Using LDA in CP2K 2026.2, we calculate the effective hole mass of 12 crystals that contain aluminium one after another until one reaches 0.96 mₑ within 0.03 mₑ. For each candidate, the band gap is known from earlier calculations and appears in the table below.

| candidate | band gap (eV) |
|---|---|
| AlGaInP3 (P3m1) | 1.016 |
| Al2NCl (Pmn2_1) | 0.819 |
| ZnAlGaSiAs4 (I-4) | 1.224 |
| YAl2GaN4 (P3m1) | 1.990 |
| Al6As5P (Cm) | 1.465 |
| Al2In2SbAsP2 (Pm) | 0.417 |
| AlGa3In2P6 (C2) | 1.446 |
| GaAlSb2 (Pmn2_1) | 0.476 |
| Y2ScAlO6 (R-3) | 4.369 |
| Al2Ga4SbAs4P (C2) | 0.618 |
| AlGaIn2P4 (Pm) | 0.897 |
| YAlN2 (C2/m) | 0.669 |

Earlier results for crystals that contain aluminium show that those with a larger band gap mostly have a larger effective hole mass, and this trend guides the choice among the candidates.

The search begins with GaAlSb2, which yields 0.14 mₑ. The value falls short of the target, and we choose Y2ScAlO6, whose band gap is larger at 4.369 eV. It gives 0.96 mₑ. With this result, the search finds the crystal that matches the target of 0.96 mₑ.